# Screening crystals that contain tin for a given value of band gap

This section searches 11 crystals that contain tin for one whose band gap is 1.62 eV, within 0.10 eV. Each candidate is calculated in turn with PBE in GPAW. The following table lists the candidates and their mean atomic masses, which are already known.

| candidate | mean atomic mass (u) |
|---|---|
| K2SnF6 (P-3m1) | 34.54 |
| Zn4GeSn3O12 (Cm) | 44.11 |
| ZnSnSe2 (R-3m) | 85.51 |
| Si3Ge3Sn2C2 (P3m1) | 56.36 |
| Sc2Sn2Se5 (Cm) | 80.24 |
| SnPb (I-4m2) | 162.95 |
| SnSe2O6 (Pa-3) | 41.41 |
| MgSnO3 (R32) | 38.20 |
| Ge3Sn (Pmn2_1) | 84.15 |
| Si2Ge3Sn2C (Cm) | 65.44 |
| ZrSi2SnO8 (P1) | 32.84 |

Since earlier results for crystals that contain tin show that those with a higher mean atomic mass mostly have a smaller band gap, the mean atomic mass of each candidate offered a guide to where its band gap would lie.

ZrSi2SnO8 is calculated first. Its band gap is 3.33 eV. This is above the target, and Si2Ge3Sn2C is chosen next for its higher mean atomic mass of 65.44 u. It yields 0.00 eV. The last two results, joined by a straight line, point to a mean atomic mass of about 49.58 u. Running Zn4GeSn3O12 (44.11 u), the nearest remaining, gives 1.56 eV. This matches the target of 1.62 eV, so the search stops with this crystal.